Target for MgZnTe2 (P3m1): a band gap of 1.204 eV, within 0.010 eV. I vary the biaxial strain in the (0001) plane and calculate each setting with PBE+D3(BJ) in GPAW. I can only run the calculations at -1, 0, +1 and +2 %.

At 0 % the first run gives 1.390 eV. That is too high, and one run does not tell me which way to move, so I try +1 % next. It gives 1.330 eV. Right direction, too small a step. Next run at +2 %: 1.198 eV. That is inside the tolerance, and I need no further runs.